# Biaxial strain in the (0001) plane needed for a given maximum zone-centre phonon frequency without LO shift in YSi2 (P6/mmm)

Which biaxial strain in the (0001) plane gives YSi2 (P6/mmm) a maximum zone-centre phonon frequency without LO shift of 396 cm⁻¹, to within 4 cm⁻¹? PET-OMAD-S runs in UPET settle this. Runs are possible only at the following settings: 0, +1, +2 and +3 %.

The search starts at 0 %, which gives 421 cm⁻¹. The value from the first run, taken at an end of the range, is too high. This leaves the settings on one side only, and +2 % comes next, giving 371 cm⁻¹. A linear estimate from the last two runs gives about +1.0 %. The next run uses the nearest setting, +1 %, and gives 395 cm⁻¹. This lies within the tolerance of the target, so no further run is needed. Total: three runs.